The task is to find the biaxial strain in the (001) plane at which Fe2CoCu (P2/m) has a maximum atomic spin moment of 2.621 μB. A deviation of 0.006 μB is allowed. Each run uses PBE in VASP 6.6.1. The runs are limited to 0, +1.2, +2.4 and +3.6 %.

At 0 %, the first run gives 2.538 μB.

The first run used the setting at one end of the range, and its result was too low. Only settings on one side of it are left. The next run uses +2.4 %. It gives 2.607 μB.

The step went in the right direction. It was not large enough. At +3.6 % we get 2.637 μB.

The search ends without a match. The results for +2.4 % and +3.6 % lie on either side of 2.621 μB. Both miss the tolerance. We report +2.4 %, with 2.607 μB, as the closest. Between the two results, a straight line reaches 2.621 μB at about +3.0 %.